**Choosing the share of Mg replaced by Be that gives MgSe (zinc blende) a target volume per atom**

Let us find the share of Mg replaced by Be at which MgSe (zinc blende) reaches a volume per atom of 21.267 Å³, to within 0.500 Å³. We try settings one at a time, calculating each with VASP at the PBEsol level. For this exercise, a calculation can be done at 0, 25, 50, 75 and 100 %, but not in between or beyond these values.

The first run, at 0 %, gives 26.145 Å³.

We began at one end of the range and got a value above the target. The search can only continue in one direction now. Trying 25 % gives 23.578 Å³.

A linear estimate from the last two runs puts the target at roughly 48 %. The nearest setting we can use is 50 %, which gives 21.214 Å³.

This meets the target of 21.267 Å³ within the tolerance, which took three runs in all.